At which pressure does YScAl2O6 (R32) attain a change in volume per atom of -2.3 % within 0.1 %? I address this question with PBEsol in VASP. The settings available to me were 1.5, 3, 4.5 and 6 GPa, and I have no results in between.

A first calculation at 4.5 GPa results in -2.1 %.

This is too high, and a single run does not show which direction to take, so I run a second calculation at 3 GPa. It gives -1.4 %.

I reverse direction and go to 6 GPa, because the last step went the wrong way. It gives -2.7 %.

I could not find a setting that reaches -2.3 % within the tolerance. The neighbouring settings 4.5 GPa and 6 GPa bracket the target, yet both miss it. I report 4.5 GPa as the closest, at -2.1 %, and a straight line between the two results crosses the target at roughly 5.0 GPa.